Among 13 crystals that contain sodium, we look for a maximum zone-centre phonon frequency without LO shift of 981.4 cm⁻¹ within 30.0 cm⁻¹. Candidates are run one after another with PBEsol in VASP 6.6.1.

The table below lists the volume per atom for each candidate, as known from earlier calculations.

```
candidate  structure  volume per atom (Å³)
NaTaO3         Fd-3m                  14.1
CsNaGeBr6      F-43m                  35.3
NaTiS2          R-3m                  17.5
CsNaS         P4/nmm                  29.3
Na3Cd          Fm-3m                  28.4
NaSnAs        P6_3mc                  27.0
NaSnN         P6_3mc                  17.3
CsNa2Bi      Heusler                  33.5
NaReO4      I4_1/amd                  16.7
NaLiTa2O6       Cmmm                  11.6
NaNdMgHg       F-43m                  26.1
NaAsCO           R3m                  29.8
NaSn2BiO6     P4/mmm                  13.1
```

Earlier results for crystals that contain sodium show that those with a larger volume per atom mostly have a lower maximum zone-centre phonon frequency without LO shift. This guides the choice of candidates.

First up is CsNaS: 214.6 cm⁻¹. Since the result falls short, the next pick has a smaller volume per atom: NaReO4 at 16.7 Å³, yielding 993.3 cm⁻¹. This crystal is the one sought, so the search ends after two runs.